At what biaxial strain in the (11-20) plane does the density of AlInAsP (R3m) come to 4.18 g/cm³, within 0.01 g/cm³? This is settled by calculations with PBE in the unnamed code. No settings other than -0.8, 0, +0.8 and +1.6 % were accessible to the calculations.

The first run, at 0 %, gives 4.13 g/cm³. The result is too low, and because stretching a crystal usually lowers its density, the search moves to −0.8 %, where the value is 4.17 g/cm³. At −0.8 %, the result of 4.17 g/cm³ lies within the tolerance, and the search ends after two runs.